At which share of Zn replaced by Hg does the density of MgZn3Cd2O6 (Cm) come to 6.33 g/cm³, within 0.10 g/cm³? Calculations with SevenNet-l3i5, run in SevenNet 0.13.0, are used to find out. The settings open to calculation are limited to 0, 33.3, 66.7 and 100 %.

The search begins at 0 %, which gives 5.41 g/cm³. With the first result too low at an end of the range, only one side of the settings was left to try. Setting 33.3 % came next and yielded 6.34 g/cm³. This meets the target within the tolerance, so the search is complete after two runs. An interpolation between the runs puts the point of exactly 6.33 g/cm³ at roughly 32.9 %.